This section seeks the biaxial strain in the (0001) plane that brings the mean nearest-neighbour distance of Cu3TeS3Cl (R3m) to 2.305 Å within 0.001 Å, using a series of PBEsol calculations in VASP 6.6.1. The set of settings at which calculations were possible is limited to 0, +1, +2 and +3 %.

The starting point is 0 %, for which the calculation returns 2.293 Å. The value obtained so far is too low. Since stretching a crystal usually moves its atoms apart, the next run uses +1 %, which gives 2.298 Å. A straight line through the preceding two runs meets the target at approximately +2.4 %. Since +2 % is the nearest setting available, the calculation is made there, giving 2.305 Å. This value meets the target of 2.305 Å within the tolerance, so no further runs are required.